We look for the pressure at which the mean nearest-neighbour distance of CaHfAl2O6 (R32) reaches 1.915 Å within 0.001 Å, and answer this with CHGNet 0.3.0+D3(BJ) calculations in the chgnet package. Only the settings 0, 2.5, 5, 7.5 and 10 GPa are open to calculation.

At 0 GPa, the first run yields 1.936 Å. The current result is too high. It is known that pressure usually brings the atoms closer together. The search accordingly steps to 5 GPa, where the value becomes 1.922 Å. Drawing a straight line through the last two results, we expect the target at about 7.5 GPa. The nearest setting, 7.5 GPa, yields 1.915 Å. The value falls within the tolerance, and the search concludes here.